We look for the share of Ge replaced by Pb that brings the lattice parameter c of GeS (P2_1/m) to 5.7066 Å, allowing a deviation of 0.0040 Å. Each run uses rVV10 in the unnamed plane-wave code. We are restricted to runs at 0, 4.17, 6.25 and 12.5 %.

Starting at 4.17 %, we obtain 5.7271 Å. The first result exceeds the target. A second point is needed to see the direction, so we calculate at 6.25 % and get 5.7481 Å.

That step was in the wrong direction. On the other side, at 0 %, the result is 5.7071 Å. That result is close enough to 5.7066 Å, and the search stops after three runs.